Which of 13 crystals of space group Cmmm that contain sulfur has a density of 6.2 g/cm³, to within 0.2 g/cm³? To answer this, the density is calculated for one candidate at a time, with PBEsol in VASP 6.6.1. The mean atomic mass is already known for every candidate and is listed in the table below.

| candidate | mean atomic mass (u) |
|---|---|
| WSO | 77 |
| Hg2SnPbS4 | 107 |
| TiTaS4 | 60 |
| Zn3SnS4 | 55 |
| SrCd2S3 | 68 |
| TaSO | 76 |
| VSO | 33 |
| W2MoS9 | 63 |
| Hg3SnS4 | 106 |
| ZrHf3S8 | 74 |
| Sn4TeSeS2 | 93 |
| Zr3HfS8 | 59 |
| NbSO | 47 |

Earlier results for crystals of space group Cmmm that contain sulfur show that those with a higher mean atomic mass mostly have a higher density. This guides the choice of the next candidate.

1. We start with TaSO. Its density is 8.4 g/cm³.
2. That is too high, so the next candidate is a crystal with a lower mean atomic mass: Zn3SnS4, whose mean atomic mass is 55 u. It gives 5.2 g/cm³.
3. The last two results, taken on a straight line, point to a mean atomic mass of about 62 u. We therefore take W2MoS9, whose mean atomic mass of 63 u is nearest, and obtain 3.8 g/cm³.
4. Here the rule of thumb fails, as W2MoS9 is further from the target. Since mean atomic mass is not all that counts, we proceed with the search. As the result lies below the target, the next choice is ZrHf3S8, with a higher mean atomic mass of 74 u. It gives 6.3 g/cm³.

That matches the target, 6.2 g/cm³, and the search ends here.